At which pressure does the density of TiCu (P4/nmm) reach 6.93 g/cm³, within 0.01 g/cm³? We answer this with PBEsol calculations in GPAW. Keep in mind that runs exist for 0, 1.5, 3 and 6 GPa only.

The calculation at 0 GPa comes out at 6.68 g/cm³.

So far the value is too low. Since pressure raises the density, the next run uses 1.5 GPa, which gives 6.74 g/cm³.

A straight line through the last two runs reaches the target at about 6.2 GPa. The nearest available setting is 6 GPa, which gives 6.93 g/cm³.

That meets the target of 6.93 g/cm³ within the tolerance, and the search ends.